The task is to find an elastic constant C12 of 79 GPa, within 7 GPa, among 16 crystals of four elements. Candidates are calculated one at a time using PET-OMAD-S in UPET. Earlier calculations give the mean nearest-neighbour distance of each candidate:

```
candidate   structure  mean nearest-neighbour distance (Å)
TiTa2NbC4         R3m                                 2.19
AlGa2BN4         P3m1                                 1.78
Ga3InB2Sb6       P3m1                                 2.48
ZnHgSnSe4         I-4                                 2.50
Hf2TaC2N        P-3m1                                 2.25
ScAl4GaN6        P3m1                                 1.91
CaSnB2O6          R-3                                 1.55
Na2TiMoO6          R3                                 1.94
NbW3Si7Ge        I4mm                                 2.62
TaVMo2C4          R3m                                 2.13
NbMo2CN2        P-6m2                                 2.18
HfTaAlC         P-3m1                                 2.36
BaHfAg2Sb4       P4mm                                 2.97
Sn2PbSe2S        P3m1                                 2.94
Zr2Nb2VN5         R3m                                 2.17
Sr2CuWSe6       Fm-3m                                 2.65
```

In earlier results for crystals of four elements, the mean nearest-neighbour distance and the elastic constant C12 mostly moved in opposite directions, with a larger mean nearest-neighbour distance matching a lower elastic constant C12. This informs which candidate comes next.

The first candidate is Sr2CuWSe6, and its elastic constant C12 comes out as 63 GPa.

Too low. The next choice is ZnHgSnSe4, whose mean nearest-neighbour distance of 2.50 Å is smaller, and its result is 18 GPa.

With ZnHgSnSe4, the result moved away from the target despite its mean nearest-neighbour distance. The mean nearest-neighbour distance is therefore not all that counts, and we continue. To raise the value, the next candidate has a smaller mean nearest-neighbour distance. This is TaVMo2C4 at 2.13 Å, giving 197 GPa.

From the last two results, a linear estimate points to a mean nearest-neighbour distance of roughly 2.37 Å. Among those left, HfTaAlC is closest with 2.36 Å. It returns 82 GPa.

With this, the crystal that was looked for is found.